Locating the biaxial strain in the (11-20) plane at which InAg (WC type) reached the desired mean nearest-neighbour distance

We sought the biaxial strain in the (11-20) plane at which InAg (WC type) had a mean nearest-neighbour distance of 2.889 Å, within 0.003 Å, and answered the question with PBEsol in VASP 6.6.1. Calculations could be performed at -2, -1, 0, +1 and +2 %, and at these settings alone.

Starting at 0 %, the calculation gave 2.916 Å. The value obtained so far was too high. Since stretching a crystal usually moves its atoms apart, the next run used −1 %, which gave 2.896 Å.

The change had been in the right direction but too small. A run further on, at −2 %, gave 2.879 Å. The results for −2 % and −1 %, two neighbouring settings, bracketed the target of 2.889 Å without either lying within the tolerance, so no setting was found. The closest result, 2.896 Å, came from −1 %. A linear estimate put the crossing at about −1.4 %.